Our aim was to find a candidate among 13 crystals of space group Cm with a density within 0.4 g/cm³ of 5.7 g/cm³. The calculations were done one crystal at a time in VASP with PBE.

The table below lists the mean atomic mass of each candidate, which we already know.

| candidate | mean atomic mass (u) |
|---|---|
| Si4Ge3Sn3 | 69 |
| ZnSn2O3 | 58 |
| Al2GaInN4 | 37 |
| Hf2CN | 96 |
| Be3Cd5Te8 | 101 |
| Mg2Cd3HgTe6 | 113 |
| Ag2As2Se3S3 | 70 |
| AlIn2As2P | 73 |
| ScAl2GaO6 | 26 |
| Hf2Ta3WC6 | 96 |
| Si5GeC2 | 30 |
| TaWMoP3 | 92 |
| Si5Sn2Pb | 73 |

Previous results for crystals of space group Cm suggest that the mean atomic mass and the density tend to rise together: a higher mean atomic mass mostly means a higher density. We let this guide our choice.

For ScAl2GaO6, our first candidate, we get a density of 4.3 g/cm³. That falls short of the target. Moving to a higher mean atomic mass, we tried Al2GaInN4 at 37 u, which gives 5.0 g/cm³. A straight line through the last two results puts the target at a mean atomic mass of about 48 u. Of the candidates left, ZnSn2O3 comes nearest (58 u), and it gives 5.7 g/cm³. This crystal fits the target of 5.7 g/cm³, and the search ends after three runs.